The question is which of 11 crystals that contain barium reaches a formation energy of −0.4758 eV/atom, to within 0.1000 eV/atom. Each candidate is calculated separately with RPA@r2SCAN, using VASP 6.6.1. The crystal structures were relaxed beforehand with a different method, r2SCAN. Below, the candidates are listed together with their mean atomic mass, which is known beforehand.

```
candidate         structure  mean atomic mass (u)
Ba2SrCaO8              Immm                    44
BaP                   P-6m2                    84
BaPbO3     cubic perovskite                    79
BaPb2             CdI2 type                   184
BaTiO3                 P4mm                    47
BaSr3O8                Immm                    44
BaAu5                P6/mmm                   187
BaTiO3                  R3m                    47
Ba2TiSnO6             Fm-3m                    54
BaIr2B2              I4/mmm                   109
BaZrN2                 R-3m                    64
```

Among crystals that contain barium, a higher mean atomic mass mostly goes with a higher formation energy, as earlier results show. We use this to choose among the candidates.

Candidate 1 is Ba2TiSnO6, with a calculated formation energy of −2.9520 eV/atom. To raise the result, we choose a higher mean atomic mass. The candidate BaPb2 (184 u) gives −0.5441 eV/atom. This matches the target of −0.4758 eV/atom within the tolerance, so this crystal is the one we are looking for.